Which of these 13 crystals that contain platinum has a longitudinal speed of sound of 5.12 km/s, within 0.03 km/s? We calculate the longitudinal speed of sound one candidate at a time, using PET-OMat-S in UPET. For every candidate, the mean atomic mass is known in advance. It is given below.

| candidate | structure | mean atomic mass (u) |
|---|---|---|
| GdYPt2Pb2 | R3m | 175 |
| Pt2Os | Immm | 193 |
| Ta2Pt | I4/mcm | 186 |
| Ni2PdPt | I-4m2 | 105 |
| NiPd3Pt2Si3 | Amm2 | 95 |
| Hf2NiPtSi4 | Pm | 90 |
| TiPt3 | Cu3Au type | 158 |
| CoCu2Pt2Rh | Pmm2 | 113 |
| Mn2Fe3Pt3 | Pmm2 | 108 |
| Al12Cu3Pt | Im-3m | 44 |
| NiPtW2 | Pmm2 | 155 |
| Pt2WSi3 | Pmc2_1 | 110 |
| TaNi2PtSi4 | Pm | 76 |

For crystals that contain platinum, earlier results show a trend: those with a higher mean atomic mass mostly have a lower longitudinal speed of sound. The search uses this.

First candidate: Ni2PdPt. Its longitudinal speed of sound is 4.64 km/s. The result is below target. We move to a lower mean atomic mass and pick TaNi2PtSi4 (76 u). Result: 5.10 km/s. This is the crystal that was looked for. The search ends after two runs.